Worked problem: a target heat capacity at 300 K among crystals of space group Pmmm

Sought is a crystal among 8 crystals of space group Pmmm whose heat capacity at 300 K lies within 0.30 J/(K·mol of atoms) of 16.00 J/(K·mol of atoms). Calculations use PBEsol in VASP 6.6.1, one candidate after another.

The mean nearest-neighbour distance of each candidate is known from earlier calculations:

```json
[
  {"candidate": "TiTaAl2", "mean nearest-neighbour distance (Å)": 2.7908},
  {"candidate": "MgScB4", "mean nearest-neighbour distance (Å)": 2.0113},
  {"candidate": "TaW2Mo", "mean nearest-neighbour distance (Å)": 2.7443},
  {"candidate": "ZrTa3C4", "mean nearest-neighbour distance (Å)": 2.2296},
  {"candidate": "YScB4", "mean nearest-neighbour distance (Å)": 2.0728},
  {"candidate": "ScHfB4", "mean nearest-neighbour distance (Å)": 2.0360},
  {"candidate": "TaNbW2", "mean nearest-neighbour distance (Å)": 2.7724},
  {"candidate": "TiTaCu2", "mean nearest-neighbour distance (Å)": 2.6721}
]
```

Since earlier results for crystals of space group Pmmm mostly pair a larger mean nearest-neighbour distance with a higher heat capacity at 300 K, this trend directs the search.

Candidate one, TaNbW2, has a heat capacity at 300 K of 24.30 J/(K·mol of atoms). The result lies above the target, so MgScB4, whose mean nearest-neighbour distance is smaller at 2.0113 Å, is tried. It gives 16.13 J/(K·mol of atoms). The search therefore ends here, after two runs, with the crystal that reaches 16.00 J/(K·mol of atoms).